For Si5GeN8 (Pm), the biaxial strain in the (001) plane required for a density of 3.653 g/cm³ within 0.009 g/cm³ is located by successive r2SCAN runs in VASP. Calculations are available only at the following settings: -2, -1, 0, +1 and +2 %.

At 0 %, the initial calculation yields 3.603 g/cm³.

The current value is too low. Since stretching a crystal usually lowers its density, the next run uses -2 % and gives 3.697 g/cm³.

Taking the last two results as linear gives about -1.1 % for the target. The nearest available setting is -1 %, with 3.648 g/cm³.

With this result inside the tolerance, the search concludes after three runs.